**Search of crystals of two elements for a wanted elastic constant C12**

Calculations with rVV10 in VASP 6.6.1 were used to find, among 12 crystals of two elements, one whose elastic constant C12 is 30 GPa, within 4 GPa. One candidate was calculated at a time.

Earlier calculations have already provided the volume per atom of every candidate. These values are listed here:

```
candidate           volume per atom (Å³)
InAg3 (Cu3Au type)                  19.4
MoSe2 (P6_3/mmc)                    21.4
WTe2 (R3m)                          27.0
TaC (rock salt)                     11.5
NiSi2 (fluorite)                    13.7
ZrC (rock salt)                     13.3
HfO2 (I4_1/amd)                     14.3
PdTe2 (Pa-3)                        26.0
SnSe2 (CdI2 type)                   27.1
WSe2 (P6_3/mmc)                     21.5
SnO (P4/nmm)                        18.7
CdI2 (R-3m)                         36.8
```

The candidates were chosen with the help of earlier results for crystals of two elements, in which a larger volume per atom mostly goes together with a lower elastic constant C12. For NiSi2, the first candidate, the elastic constant C12 came out as 119 GPa. To bring the result down, SnSe2 was taken next, as its volume per atom of 27.1 Å³ is larger. It gave 28 GPa. The target of 30 GPa is met within the tolerance, so this crystal is the one that was sought.